The task was to find the biaxial strain in the (001) plane that brought the volume per atom of MnB (Cmcm) to 8.375 Å³, within 0.020 Å³. Each run was a PET-OMat-S calculation done in UPET. We could only run calculations at 0, +1, +2 and +3 %, so we limited the search to these settings.

Our first run was at 0 %. It gave 8.321 Å³. We were too low at this stage. Since stretching a crystal usually gives it more volume, we moved to +2 %, on the side that should correct this. That run gave 8.518 Å³. We drew a straight line through the last two results. It crossed the target at about +0.5 %, so we ran the nearest available setting, +1 %, and got 8.419 Å³. No available setting gave a value within the tolerance. The target of 8.375 Å³ was between the results for 0 % and +1 %, and since these two were neighbours, there was nothing left to test between them. We recorded +1 % as the closest, with 8.419 Å³, and noted that a straight line between the two results crossed the target at about +0.6 %.